### Finding the biaxial strain in the (001) plane that gives Si2GeN4 (Pm) a wanted in-plane stress

The task: find the biaxial strain in the (001) plane at which Si2GeN4 (Pm) has an in-plane stress of -6.92 GPa, to within 1.00 GPa. Each run is a PET-OMat-S calculation in UPET. Only the settings -2.4, -1.2, +1.2 and +2.4 % are available for runs.

The first run, at -1.2 %, gives -4.90 GPa. So far the result is too high. We know that more stretching needs more tensile stress, so we move to -2.4 % and get -10.04 GPa. The target of -6.92 GPa lies between the results for -2.4 % and -1.2 %, yet both miss the tolerance. We therefore report -1.2 %, the closer one, with -4.90 GPa. Drawing a line between the two results, we would reach the target near -1.7 %.